The task is to find the share of P replaced by Sb at which In2AsP (R3m) has a density of 5.54 g/cm³, within 0.02 g/cm³. I use PBEsol calculations in VASP for it. The available runs cover 0, 25, 50, 75 and 100 %, with nothing in between.

I start at 25 % and get 5.33 g/cm³. That is too low, and one run does not tell me which way to go, so I make a second run at 0 %. It gives 5.20 g/cm³. Going by a straight line through the last two points, the target lies at about 65 %. So I take 75 %, the nearest setting, which gives 5.55 g/cm³. That result is close enough to 5.54 g/cm³, and the search ends after three runs.

I put all the runs described so far into the following table, in the order I made them.

```
share replaced (%)  density (g/cm³)
25                             5.33
0                              5.20
75                             5.55
```